The goal was to find, among 11 films that contain tellurium, a crystal with a density of states near the Fermi level of 0.67 states/eV per atom, give or take 0.02 states/eV per atom. Candidates were calculated one by one with PBE in VASP 6.6.1. Previous calculations supplied the starting point, namely the mean nearest-neighbour distance of each candidate, listed here.

```
candidate,crystal structure,film,mean nearest-neighbour distance (Å)
Ti3TeS2(10-10),–,"8 Å, Te at the surface",2.4614
TaNbTeC(100),Imm2,8.0 Å,2.3126
PdSbTe(001),P2_13,13.3 Å,2.7009
Fe2TeSe(11-20),P-6m2,6.0 Å,2.3411
Na6SiTe(11-20),P-6m2,13.3 Å,3.0076
InPbTe2(11-20),R-3m,9.0 Å,3.0066
CoTe2(010),–,"9 Å, Te at the surface",2.5126
MnCdTe2(10-10),P-3m1,3.7 Å,2.8666
MnZnTe2(10-10),–,"11 Å, Te at the surface",2.8342
LaY2Te3(001),–,"10 Å, Y at the surface",3.0764
Co3Te4Se2(010),–,"9 Å, Se at the surface",2.4738
```

Previous calculations on films that contain tellurium had shown a tendency for the density of states near the Fermi level to be lower when the mean nearest-neighbour distance was larger. That tendency guided which candidate came next.

1. Na6SiTe(11-20) was calculated first. Its density of states near the Fermi level came to 0.34 states/eV per atom.
2. Since the value was below the target, PdSbTe(001) was tried next, with a smaller mean nearest-neighbour distance of 2.7009 Å. The result was 0.45 states/eV per atom.
3. The value was too low, pointing to a smaller mean nearest-neighbour distance. The next candidate, Ti3TeS2(10-10) with 2.4614 Å, gave 0.99 states/eV per atom.
4. According to a linear estimate, the target corresponded to a mean nearest-neighbour distance of about 2.6033 Å. The best match left was CoTe2(010), at 2.5126 Å, giving 0.76 states/eV per atom.

That was where the search stopped. Both the earlier results and the guiding rule pointed to a mean nearest-neighbour distance between 2.5126 Å and 2.7009 Å, but none of the remaining candidates sat in that window. CoTe2(010) had come closest, at 0.76 states/eV per atom.